At which pressure does the density of CdCu2SnO4 (I4mm) reach 7.330 g/cm³, within 0.050 g/cm³? Calculations with rev-vdW-DF2 in VASP answer this. Results can be obtained at 0, 5, 10 and 15 GPa only.

At 0 GPa, the first calculation gives 6.918 g/cm³.

So far the value is too low. It is known that pressure raises the density. This points to 10 GPa as the next setting. The result is 7.654 g/cm³.

Joined by a straight line, the last two runs reach the target at about 5.6 GPa. So the next run is at 5 GPa, the nearest setting available. It gives 7.342 g/cm³.

The result is close enough to the target. No further runs are needed.